Among 10 crystals that contain aluminium, I looked for one with a band gap of 2.2 eV, within 0.1 eV, calculating one at a time with G0W0@PBEsol in VASP 6.6.1. Before these calculations, I relaxed the structures with PBEsol.

For guidance I had the mean atomic mass of all candidates already, as in this table.

| candidate | structure | mean atomic mass (u) |
|---|---|---|
| AlIn2As3 | P3m1 | 80.23 |
| Al2In2SbAsP2 | Pm | 67.78 |
| Al2InP3 | Imm2 | 43.62 |
| AlGaB2N4 | Amm2 | 21.79 |
| AlCuW2O8 | P2 | 48.85 |
| NbAlO4 | P-4m2 | 30.65 |
| Al2Ga2SbAs3 | Fmm2 | 67.49 |
| K2AlInTe4 | I-42m | 91.30 |
| Ga3AlAs4 | P-43m | 66.98 |
| CsKNaAlH6 | F-43m | 22.80 |

Earlier results for crystals that contain aluminium show that those with a higher mean atomic mass mostly have a smaller band gap, so I used that to guide the choice.

I started with Al2Ga2SbAs3, which gave 1.2 eV. Since the result was too low, I moved to a crystal with a lower mean atomic mass, AlCuW2O8 (48.85 u), and got 1.2 eV. With the result too low, CsKNaAlH6 came next because of its lower mean atomic mass (22.80 u). It gave 4.4 eV. Going by a straight line through the last two results, a mean atomic mass of about 40.71 u should hit the target. That made Al2InP3, with 43.62 u, the next choice, and it gave 2.2 eV. That matches the target of 2.2 eV, so the search among the crystals ended here after four runs.